## Matching a wanted transverse speed of sound among crystals of space group R3m

We search 12 crystals of space group R3m for a transverse speed of sound of 5.15 km/s, allowing a deviation of 0.10 km/s. The calculations, one candidate at a time, use PBEsol in VASP.

Before starting, we gather the mean nearest-neighbour distance of each candidate from earlier calculations in the following table.

| candidate | mean nearest-neighbour distance (Å) |
|---|---|
| In4SbP3 | 2.57 |
| Ge4TeSe3 | 2.68 |
| MgSnN2 | 2.05 |
| MgGeN2 | 1.88 |
| MgSiN2 | 1.78 |
| InAsO3 | 1.88 |
| ZnSiN2 | 1.78 |
| Al4PN3 | 1.95 |
| Sc2AlInN4 | 2.19 |
| Zn2SeS | 2.35 |
| Ge2TeSe | 2.75 |
| Ga2In3As3P2 | 2.48 |

For crystals of space group R3m, earlier results suggest that a larger mean nearest-neighbour distance mostly goes with a lower transverse speed of sound. This trend helps us decide which candidate to try next.

1. Our first choice is Sc2AlInN4. Its transverse speed of sound is 4.94 km/s.
2. Since we are below the target, the next candidate should have a smaller mean nearest-neighbour distance. We choose MgSnN2, whose mean nearest-neighbour distance is 2.05 Å, and get 3.28 km/s.
3. The rule of thumb fails for MgSnN2, whose result lies further from the target than before. The mean nearest-neighbour distance alone does not settle the matter, and we carry on. Since we are below the target, the next candidate should have a smaller mean nearest-neighbour distance. We choose MgSiN2, whose mean nearest-neighbour distance is 1.78 Å, and get 5.15 km/s.

The search among the crystals is complete, since this one meets the target of 5.15 km/s.